Among 12 films with (001) faces, I looked for one with an ionisation energy of 8.6 eV to within 0.2 eV. The calculations were done with HSE06 in VASP 6.6.1, one candidate at a time. The crystal structures were relaxed beforehand with a different method, PBEsol. We already have the band gap of each candidate from earlier calculations. I have listed them here:

\begin{tabular}{lrrr}
\hline
candidate & crystal structure & film & band gap (eV) \\
\hline
SrCa2O3(001) & – & 14 Å, Sr at the surface & 2.8 \\
CO2(001) & P4\_12\_12 & 5.6 Å & 7.5 \\
Ca3AsN(001) & Pnma & 13.3 Å & 1.0 \\
CaO(001) & – & 14 Å, Ca at the surface & 4.0 \\
KNa2I3(001) & – & 10 Å, Na at the surface & 4.5 \\
Sc2GaN3(001) & I4/mmm & 19.7 Å & 1.4 \\
HfTiTeO3(001) & – & 7 Å, Te at the surface & 1.1 \\
Rb2CaH3Br(001) & – & 15 Å, Br at the surface & 4.8 \\
TiO2(001) & P2\_1/c & 7.4 Å & 4.5 \\
ZrHfO4(001) & – & 7 Å, O at the surface & 5.2 \\
NaBH4(001) & P4\_2/nmc & 8.7 Å & 6.9 \\
ZrGeO4(001) & I4\_1/a & 7.9 Å & 5.6 \\
\hline
\end{tabular}

For films with (001) faces, earlier results suggest that the band gap and the ionisation energy mostly rise together: a larger band gap tends to mean a higher ionisation energy. I chose the candidates with this in mind. The first calculation, for CO2(001), gave 10.5 eV. The value is too high, so the next choice was ZrGeO4(001), whose band gap is smaller at 5.6 eV. It came out at 8.7 eV. Since that is close enough to 8.6 eV, this crystal is the one the search was meant to find, and the search ends after two runs.